Question: which of 13 crystals of space group Immm reaches a Debye temperature of 540.32 K, within 10.00 K? Candidates are taken one by one and calculated with HSE06 in the unnamed plane-wave code.

For each candidate, the volume per atom is already available from earlier work. The table lists them.

```
candidate  volume per atom (Å³)
NbMo3                      15.9
Y2TaAs3O                   21.1
HfTi2C3                    10.9
Nb2NiSi2                   14.0
Nb2CuSi2                   14.5
VNi2                       11.0
Sr2MnO3                    14.7
La2TaN3O                   14.7
Hf3TiO8                    12.0
Y2TaP3O                    19.7
Mg3Te2Se                   24.2
Nb2CoSi2                   13.8
VMo3                       14.8
```

Earlier results for crystals of space group Immm show that those with a larger volume per atom mostly have a lower Debye temperature. This guides the choice of the next candidate. Candidate 1 is NbMo3. The calculation gives 449.69 K. The result is too low. We move to a crystal with a smaller volume per atom, Hf3TiO8 (12.0 Å³), which gives 533.46 K. So this crystal meets the target 540.32 K, and no further candidates need to be checked.